Screening crystals that contain gallium for a wanted band gap

Among 9 crystals that contain gallium, the goal is a band gap of 3.0 eV, within 0.1 eV. Candidates are calculated individually with HSEsol using VASP 6.6.1. For the structures themselves, a relaxation with PBEsol was done first, and these calculations start from it. The table below lists the mean atomic mass of each candidate, which is known in advance.

```
candidate      structure  mean atomic mass (u)
Ga3In2Sb5          I-4m2                104.76
GaAlAs2              R3m                 61.64
YSc2Ga3N6           P3m1                 39.34
AlGaCu2O4           Pnnm                 35.97
GaSb2As3            P3m1                 89.67
AlGaIn2Te2Se2         C2                 92.44
ScGa3O6            P-3m1                 35.01
GaInP2            Pmn2_1                 61.62
AlGa2SbAs2          Imm2                 73.01
```

In crystals that contain gallium, the mean atomic mass and band gap have tended to move in opposite directions in earlier results: a higher mean atomic mass mostly means a smaller band gap. That guides the search.

The first candidate is AlGa2SbAs2, with a band gap of 1.2 eV. That falls short, so the next candidate is YSc2Ga3N6, with a lower mean atomic mass of 39.34 u. Its result is 1.7 eV. Too low, so the next choice is ScGa3O6, whose mean atomic mass is lower at 35.01 u. The result is 4.0 eV. The linear estimate from the last two results is a mean atomic mass of roughly 36.89 u. AlGaCu2O4, with 35.97 u, is the closest of those left, and its result is 3.0 eV. That is within tolerance, so this crystal is the answer to the search.